The question here is at which biaxial strain in the (0001) plane the mean nearest-neighbour distance of ScAlBi2O6 (R3) reaches 2.040 Å, within 0.001 Å. We answer it with PBE calculations in GPAW 26.7.0. Keep in mind that calculations can be run only at 0, +1, +2 and +3 %, so the answer has to be one of these settings.

A first run at 0 % yields 2.034 Å. The result so far is too low, and stretching a crystal usually moves its atoms apart. On that basis the search continues with +1 %, which returns 2.040 Å. The result lies within the tolerance, which completes the search after two runs.